Target: an estimated Vickers hardness of 17.52 GPa within 0.50 GPa, among 11 crystals that contain gallium. Each candidate is calculated in turn with PBEsol in Quantum ESPRESSO.

Earlier calculations give the following values of formation energy for the candidates:

| candidate | formation energy (eV/atom) |
|---|---|
| Ga2SbP (P-4m2) | -0.1910 |
| Ga2AsP (P-4m2) | -0.3548 |
| GaBAs2 (P-4m2) | 0.0158 |
| Al2GaSbAs2 (I-4m2) | -0.2596 |
| Ga3Sb2P (Imm2) | -0.1817 |
| Al5GaN6 (P31m) | -1.3475 |
| GaIn3As3N (Pmm2) | -0.0334 |
| GaAlAs2 (P-4m2) | -0.3704 |
| Ga3InSb4 (P-4m2) | -0.0971 |
| Al4GaInP6 (C222) | -0.4813 |
| GaAlN2 (R3m) | -1.0351 |

For crystals that contain gallium, earlier results link a higher formation energy mostly to a lower estimated Vickers hardness. The search uses this to choose candidates.

The search starts with Al2GaSbAs2, whose estimated Vickers hardness comes out as 5.41 GPa. The result is too low, so Al5GaN6 follows, with a lower formation energy of -1.3475 eV/atom. It yields 17.64 GPa. This crystal meets the target 17.52 GPa within the tolerance and ends the search after two runs.